We are looking among 10 films with (11-20) faces for one with an electron affinity of 3.21 eV, give or take 0.05 eV. Each candidate is calculated separately with PBE in VASP 6.6.1. The atoms sit where a prior PBEsol relaxation put them. Here is the band gap of each candidate, as found in earlier calculations.

| candidate | crystal structure | film | band gap (eV) |
|---|---|---|---|
| Al3AsP2(11-20) | P3m1 | 7.8 Å | 1.25 |
| B2PN(11-20) | R3m | 8.7 Å | 0.19 |
| Si3GeSn2(11-20) | P3m1 | 8.3 Å, H-capped | 1.22 |
| AgBr(11-20) | wurtzite | 4.4 Å | 2.15 |
| Zn2SeS(11-20) | R3m | 3.9 Å | 2.66 |
| CdHgSeS(11-20) | R3m | 8.5 Å | 1.08 |
| Al3InN4(11-20) | P3m1 | 8.0 Å | 1.42 |
| Ca2IN(11-20) | R-3m | 3.8 Å | 1.37 |
| Cd4BiPCl2(11-20) | – | 9 Å, Bi at the surface | 0.72 |
| Cd3TeSeS(11-20) | P3m1 | 6.5 Å | 1.57 |

The choice follows a trend seen for films with (11-20) faces. Earlier results show that a larger band gap mostly comes with a smaller electron affinity.

We start with Cd3TeSeS(11-20): 3.94 eV. Too high, which points to a larger band gap. AgBr(11-20), at 2.15 eV, gives 3.68 eV. Too high. We move to a larger band gap and take Zn2SeS(11-20), with 2.66 eV, which gives 3.22 eV. The search ends with Zn2SeS(11-20) at 3.22 eV, after three runs.